Log: strain normal to the plane of MoP (NiAs type) as a function of biaxial strain in the (0001) plane

I am searching for the biaxial strain in the (0001) plane that brings the strain normal to the plane of MoP (NiAs type) to 1.481 %, within 0.100 %. Each run is an r2SCAN calculation in VASP 6.6.1. Runs are possible at -2, -1, +1 and +2 % and at no other setting.

Run 1 at +2 %: -1.234 %.
So far the result is too low. I know that a crystal that is stretched in a plane usually gets thinner across it, so the next setting to try was +1 %. It gave -0.626 %.
The last two runs, joined by a straight line, point to about -2.5 %. The closest I can take is -2 %, which gives 1.414 %.
Close enough to 1.481 %. Search done.